**Volume per atom of Mo2TeSe3 (P3m1) as a function of strain along [11-20] under uniaxial stress**

Target: a volume per atom of 20.52 Å³ for Mo2TeSe3 (P3m1), within 0.03 Å³. Setting: strain along [11-20] under uniaxial stress. Method: PBE+D3(BJ) in GPAW. The available settings are limited to -2.4, -1.2, 0, +1.2 and +2.4 %.

The first run, at −2.4 %, gives 20.35 Å³. The current value is too low. It is known that stretching a crystal usually gives it more volume, so 0 % is the sensible next setting. It gives 20.67 Å³. The last two runs, joined by a straight line, suggest about −1.1 %. At −1.2 %, the nearest setting on offer, the result is 20.51 Å³. This result is within tolerance, and the search is done.